# Finding the shear strain between [001] and [010] at which Al4As3P (Amm2) reaches a target band gap

In this protocol the shear strain between [001] and [010] is varied until the band gap of Al4As3P (Amm2), calculated with PBEsol in the unnamed code, matches 0.90 eV within 0.01 eV. Runs are available at 0, +1.8, +3.6 and +5.4 % and at no other setting.

Starting at 0 %, we obtain 1.19 eV.

With the first run placed at the outermost setting and its result above the target, every remaining candidate lies on one side. The next step is +1.8 %, and it gives 1.12 eV.

The change moved the value toward the target without reaching it. The next run is therefore made further on, at +5.4 %, and yields 0.90 eV.

The target of 0.90 eV is thus met within the tolerance, which concludes the search.